Reaching a set uniaxial stress in MgZn3O4 (Cm) by changing the strain along [001] under uniaxial stress

For MgZn3O4 (Cm), which strain along [001] under uniaxial stress brings the uniaxial stress to 0.52 GPa, within 0.10 GPa? We calculate it with PBEsol, using VASP. The available runs are at -1, -0.5, +0.5 and +1 % only.

Run one, at -0.5 %: -0.57 GPa. The value so far is too low. Since more stretching needs more tensile stress, the next setting to try is +1 %, and it gives 1.16 GPa.

From the last two runs, a straight line gives about +0.45 %. Closest available is +0.5 %, which gives 0.57 GPa. This is close enough to 0.52 GPa, within the tolerance. The search ends after three runs.